Picking a crystal from crystals that contain tin by its Young's modulus

Among 11 crystals that contain tin, we look for one with a Young's modulus of 24.37 GPa, to within 4.00 GPa. Calculations use r2SCAN+D3(BJ) in the unnamed plane-wave code, one candidate per run.

The candidates and their volume per atom, as found in earlier calculations, are these:

| candidate | structure | volume per atom (Å³) |
|---|---|---|
| MoSiSn | P3_212 | 16.17 |
| Cu3Sn | P6_3/mmc | 13.71 |
| SnTe2 | P4_2/nmc | 36.62 |
| GeSnSe2S2 | Pm | 22.97 |
| CdSnP2 | I-42d | 25.13 |
| TiSn2Te2S4 | C2/m | 25.91 |
| ZnSn2O3 | P2_1/m | 17.06 |
| TiSn2TeSeS4 | Cm | 24.51 |
| Sn4TeS7 | Fmm2 | 27.39 |
| BeCdSn2P4 | I-4 | 22.20 |
| SnTeS | P4_2mc | 30.97 |

Among crystals that contain tin, a larger volume per atom has mostly gone with a lower Young's modulus in earlier results, and this guides which candidate we try. The calculation for CdSnP2, our first candidate, gives a Young's modulus of 82.08 GPa. The last value is too high. A larger volume per atom points to SnTeS, at 30.97 Å³, which gives 27.18 GPa. The value is within the tolerance, so the search ends with this crystal after two runs.